Searching crystals of space group I-4 for a wanted Debye temperature

Among 15 crystals of space group I-4, I searched for one with a Debye temperature of 132.70 K, to within 20.00 K, calculating candidates one by one with PET-MAD-S 1.6 in UPET 0.3.1.

Below is the mean nearest-neighbour distance of each candidate, taken from earlier calculations.

| candidate | mean nearest-neighbour distance (Å) |
|---|---|
| Li2CdSiSe4 | 2.4009 |
| Ge5SnN8 | 1.8519 |
| Al4GaAs5 | 2.4583 |
| LiZnPTe4 | 2.5345 |
| Al2HgTe4 | 2.6673 |
| ZnCdSi2As4 | 2.4110 |
| Hg5Te4Se | 2.7713 |
| CuAgHgGeS4 | 2.3342 |
| ZrSi4C5 | 1.9135 |
| BeHgSn2As4 | 2.4199 |
| ZnCu2SiS4 | 2.2105 |
| CdCu2SiSe4 | 2.3812 |
| MgCu4S5 | 2.2570 |
| LiCuHgPbTe4 | 2.6669 |
| BPO4 | 1.4752 |

I rely on a trend seen in earlier results for crystals of space group I-4: those with a larger mean nearest-neighbour distance mostly have a lower Debye temperature.

1. I start with ZnCu2SiS4, which gives 363.49 K.
2. To bring the value down I go to a larger mean nearest-neighbour distance: LiCuHgPbTe4 at 2.6669 Å gives 130.91 K.

This is the crystal I was looking for.